To find which of 14 crystals of space group R32 has a band gap of 1.0 eV within 0.2 eV, candidates are calculated singly with LDA in VASP.

The following values of mean nearest-neighbour distance come from earlier calculations on the candidates.

```
candidate  mean nearest-neighbour distance (Å)
SrTiAl2O6                               1.8975
W2MoN3                                  2.1639
SrHfAl2O6                               1.9368
Mg5Pb                                   3.1479
AlIn3O6                                 1.9962
ZrAl2PbO6                               1.9538
BaHfAl2O6                               1.9721
LaYCo2O6                                1.9671
MgHfAl2O6                               1.8886
AlInO3                                  1.9572
BaZrAl2O6                               1.9812
LaLuAl2O6                               1.9558
SrZrAl2O6                               1.9406
Ta2NbN3                                 2.2022
```

Among crystals of space group R32, a larger mean nearest-neighbour distance has mostly gone with a smaller band gap in earlier results. The search uses this to pick the next candidate.

1. The search starts with BaHfAl2O6, which gives 3.2 eV.
2. The target lies below this value, so Ta2NbN3, at a larger mean nearest-neighbour distance of 2.2022 Å, is calculated next: 0.0 eV.
3. Linear estimation places the target at a mean nearest-neighbour distance near 2.1303 Å. Among the candidates left, W2MoN3 lies nearest, at 2.1639 Å, and its result is 0.0 eV.
4. The result falls short of the target. BaZrAl2O6, whose mean nearest-neighbour distance is smaller at 1.9812 Å, follows and gives 3.1 eV.
5. A straight line through the last two points suggests a mean nearest-neighbour distance of about 2.1050 Å, so AlIn3O6, with 1.9962 Å, is next. It gives 1.9 eV.

Over five runs, no crystal with the wanted mean nearest-neighbour distance was found. The rule guiding the search, together with the results, puts this value between 1.9962 Å and 2.1639 Å. None of the untried candidates lies in that interval. AlIn3O6 came closest, at 1.9 eV.